Share of Te replaced by S and the Debye temperature of CdTe (zinc blende)

We seek the share of Te replaced by S at which CdTe (zinc blende) has a Debye temperature of 162.2 K, within 3.0 K. The answer comes from PET-OMat-S calculations in UPET. The available settings are 0, 25, 50, 75 and 100 %. No others can be used.

The first run, at 0 %, gives 154.1 K. The search started from an extreme setting. That run gave a value that was too low. All remaining settings therefore lie on one side. The next choice was 25 %, which gave 162.3 K. The value falls within the tolerance. The search took two runs in all.